## Searching films with (110) faces that contain oxygen for a given ionisation energy

Here the goal is an ionisation energy of 3.640 eV, to within 0.100 eV, among 9 films with (110) faces that contain oxygen. I did the calculations one by one with PBE in Quantum ESPRESSO.

Here is the mean nearest-neighbour distance for each candidate, taken from earlier calculations:

| candidate | crystal structure | film | mean nearest-neighbour distance (Å) |
|---|---|---|---|
| ZrHfO4(110) | I4_1/a | 7.2 Å | 2.0230 |
| SiGeO4(110) | C222_1 | 5.1 Å | 1.6679 |
| VCrO4(110) | Cmcm | 9.3 Å | 1.7385 |
| MgZnO2(110) | P4/mmm | 8.6 Å | 2.1347 |
| LaSO(110) | Cmce | 10.9 Å | 2.2312 |
| Ga2O3(110) | C2/m | 6.0 Å | 1.8558 |
| Si4SO7(110) | – | 12 Å, S at the surface | 1.6504 |
| CaV2O6(110) | C2/m | 13.8 Å | 1.7704 |
| CaSeO3(110) | Pnma | 5.2 Å | 1.8245 |

In earlier results for films with (110) faces that contain oxygen, the ones with a larger mean nearest-neighbour distance mostly had a lower ionisation energy, which is what I used here.

First I calculated Si4SO7(110) and got 7.112 eV.

With the value too high, the next candidate is MgZnO2(110), with a larger mean nearest-neighbour distance (2.1347 Å). It yields 4.610 eV.

This is too high, so a crystal with a larger mean nearest-neighbour distance is next: LaSO(110), with 2.2312 Å. It gives 3.695 eV.

So this crystal is the answer, after three runs.